# Which pressure gives LiScF4 (R-3m) the wanted volume per atom

The task for LiScF4 (R-3m) is to find the pressure that brings its volume per atom to 10.16 Å³, within 0.04 Å³, using PET-MAD-S 1.6 calculations in UPET 0.3.1. We can run at 0, 1.5, 3 and 6 GPa, with nothing in between.

A first run is made at 0 GPa and gives 10.99 Å³. Result too high at this point. It is known that pressure lowers the volume per atom. Following that, 1.5 GPa was tried and gave 10.75 Å³. Fitting a straight line to the last pair of runs points to about 5.2 GPa. At 6 GPa, the nearest setting on offer, the result is 10.19 Å³. That is within tolerance, so the search stops here.